Finding a crystal with a given band gap among crystals of three elements

To find which of 10 crystals of three elements reaches a band gap of 5.8 eV within 0.2 eV, candidates are calculated in turn with SCAN+rVV10 in VASP 6.6.1.

Previous calculations supply the mean nearest-neighbour distance of all candidates, as shown in the table below.

```
candidate         structure  mean nearest-neighbour distance (Å)
CsSnBr3                Pnma                                3.008
MgHfO3                  R-3                                2.014
HgPbTe2              P4/mmm                                3.116
SiPbP2                I-42d                                2.417
NbAl5Ir2             I4/mmm                                2.583
TaAgO3     cubic perovskite                                2.136
Hf3PbO8                Immm                                2.074
YAl3O6                   R3                                1.898
InGeTe3               P-31m                                2.630
CaHfN2             I4_1/amd                                2.205
```

The search is guided by a trend seen in earlier results for crystals of three elements, where a larger mean nearest-neighbour distance mostly comes with a smaller band gap.

The first calculation, for Hf3PbO8, yields a band gap of 1.8 eV.

The result lies below the target, so the next choice is YAl3O6, with a smaller mean nearest-neighbour distance of 1.898 Å. This gives 5.9 eV.

The result falls within the tolerance, so this crystal is the one sought, found after two runs.